Which pressure gives GaSb (zinc blende) the lattice parameter a we want?

The task is to find the pressure at which GaSb (zinc blende) has a lattice parameter a of 5.8985 Å, within 0.0100 Å. I use PET-MAD-S 1.6 in UPET 0.3.1 for the calculations. Runs are available at 0, 2, 4, 6 and 8 GPa and at no other setting.

I start at 0 GPa and get 6.1386 Å. The value so far is too high. Since pressure usually shortens the lattice parameters, I know which side to search on, and I try 4 GPa next. It gives 5.9989 Å. A straight line through the last two runs reaches the target at about 6.9 GPa. The nearest setting available is 6 GPa, and it gives 5.9443 Å. By a straight line through the two most recent points, the target lies at about 7.7 GPa. At 8 GPa, the closest setting I can use, I get 5.8963 Å. That is close enough to 5.8985 Å, and the search ends.

I summarize the runs described so far in this table, keeping the order in which they were done.

\begin{tabular}{lr}
\hline
pressure (GPa) & a (Å) \\
\hline
0 & 6.1386 \\
4 & 5.9989 \\
6 & 5.9443 \\
8 & 5.8963 \\
\hline
\end{tabular}